Which of 13 crystals that contain sulfur has a band gap of 1.88 eV, within 0.10 eV? I calculate the band gap with LAK in VASP, one candidate at a time. I took crystal structures that had already been relaxed with r2SCAN.

The following table gives the known mean atomic mass of every candidate.

| candidate | mean atomic mass (u) |
|---|---|
| GeAs2Te2S2 (I-4m2) | 77.4 |
| Na2V3TeS6 (P-62m) | 43.2 |
| La4SeS3O4 (Cm) | 66.2 |
| Cd3Se2S (R3) | 87.9 |
| Ba2AuSbS4 (Pmmm) | 90.2 |
| Nb2Mo2Se3S3 (Pm) | 71.1 |
| TiP2S6 (Fdd2) | 33.6 |
| Zn2CdHgS4 (Cm) | 71.5 |
| ZnHgS2 (R3m) | 82.5 |
| HfP2S6 (Fdd2) | 48.1 |
| Zn2SeS (P3m1) | 60.4 |
| Rb2ZnSeSO6 (R-3m) | 40.3 |
| Na3SbS4 (I-43m) | 39.9 |

In earlier results for crystals that contain sulfur, the mean atomic mass and the band gap mostly move in opposite directions: a higher mean atomic mass usually means a smaller band gap. I let this guide the search.

My first calculation is for HfP2S6, which gives 2.93 eV. The result is above the target. I therefore choose Zn2SeS, with a higher mean atomic mass of 60.4 u, and get 2.51 eV. From a linear estimate through the last two results, I expect the target near a mean atomic mass of 78.8 u. The closest remaining candidate is GeAs2Te2S2, at 77.4 u. It yields 0.00 eV. I draw a straight line through the last two points and read off a mean atomic mass of about 64.7 u. Among those left, La4SeS3O4 (66.2 u) is nearest, and I get 1.84 eV. That fits 1.88 eV within the tolerance, and the search ends after four runs.